Which biaxial strain in the (001) plane gives NaYAsBr (P4/mmm) a maximum zone-centre phonon frequency without LO shift of 216.65 cm⁻¹, to within 1.00 cm⁻¹? We find out by calculating with optB88-vdW in SIESTA. We can only run calculations at -3, -2, -1 and 0 %, so those are the settings we have to work with.

The first run, at −3 %, gives 222.29 cm⁻¹. Starting at an end of the range, we get a value that is too high. That leaves one direction to search in. −2 % comes next and gives 216.45 cm⁻¹.

The run at −2 % gives 216.45 cm⁻¹, and that meets the target. Reading between the runs, we'd reach exactly 216.65 cm⁻¹ at about −2.03 %.